# Tuning the band gap of HgS (Pnma) by share of S replaced by Se

The aim is to find the share of S replaced by Se at which the band gap of HgS (Pnma) reaches 0.708 eV, within 0.030 eV. This is determined with rev-vdW-DF2 calculations in VASP 6.6.1. Runs are available at 0, 25, 50, 75 and 100 % and at no intermediate or further settings.

The first calculation is done at 0 % and gives 1.266 eV. With the first run at the edge of the range giving too high a value, the search could only move in one direction. 25 % was therefore used next and gave 0.992 eV. A linear estimate from the last two results gives about 51 %. The closest setting that can be used is 50 %, and it gives 0.889 eV. From the last two runs, a linear estimate gives roughly 94 %. The next run is therefore at 100 %, the nearest possible setting, and gives 0.610 eV. Drawing a straight line through the last two points puts the target near 82 %. The run at 75 %, the nearest available setting, gives 0.690 eV. This is sufficiently close to the target of 0.708 eV, so the search ends after five runs.